The question is at which biaxial strain in the (001) plane the effective hole mass of GeO2 (rutile) reaches 1.284 mₑ, within 0.006 mₑ. Calculations with PBE in VASP 6.6.1 answer it. The available settings are limited to -3, -2, -1 and 0 %.

The search starts at 0 %. The result is 1.324 mₑ. With the starting setting at the edge of what is available and its result above the target, the search can only proceed in one direction. It moves to -2 %, where the calculation returns 1.266 mₑ. A straight line through the last two runs reaches the target at about -1.4 %. The nearest available setting is -1 %. It gives 1.298 mₑ. No available setting meets the target. The results for -2 % and -1 % lie on either side of 1.284 mₑ. Both miss the tolerance. The closest is -1 %, which gives 1.298 mₑ. Straight-line interpolation puts the target at about -1.4 %.